We want to find the biaxial strain in the (001) plane at which the strain normal to the plane of Al4As2PN (Cm) comes to 2.7 %, to within 0.3 %, using PBEsol calculations in VASP. We can run the calculation at -3, -1.5, +1.5 and +3 %, but not at settings between these values.

Our first calculation was done at +1.5 %. It gives −1.4 %. Our current value was too low. Physics helps here: a crystal that is stretched in a plane usually gets thinner across it. That fixes the side of the next setting, −3 %, and the run there gave 2.7 %. That meets the target of 2.7 % within the tolerance, which ends the search after two runs.